Target: a density of 5.940 g/cm³ for CdAs2 (I4_122), within 0.008 g/cm³. Setting: biaxial strain in the (001) plane. Method: PBEsol in VASP. For this, the options are -2.4, -1.6, -0.8 and 0 %, with nothing outside that list.

First up is −1.6 %, giving 5.998 g/cm³. So far the result is too high, and stretching a crystal usually lowers its density. That points to −0.8 %, and the run there gives 5.942 g/cm³. Close enough to 5.940 g/cm³, so no further runs are needed.